For Ti2AlN (P6_3/mmc), the aim is to locate the biaxial strain in the (0001) plane at which the strain normal to the plane equals 0.801 % within 0.100 %. The runs below were done with PET-OMAD-S in UPET. Calculations for this entry are available only at -2.4, -1.2, +1.2 and +2.4 %.

The first run, at -2.4 %, gives 1.556 %. Given that a crystal that is stretched in a plane usually gets thinner across it, a result that is too high calls for a move toward +1.2 %. The run there gives -0.671 %.

A straight line through the last two runs reaches the target at about -1.2 %. The nearest available setting is -1.2 %, which gives 0.765 %. With this the result falls inside the tolerance, so no further runs are needed.

For reference, every run mentioned so far appears below, in the sequence in which it was performed.

```
strain (%)  normal strain (%)
-2.4                    1.556
1.2                    -0.671
-1.2                    0.765
```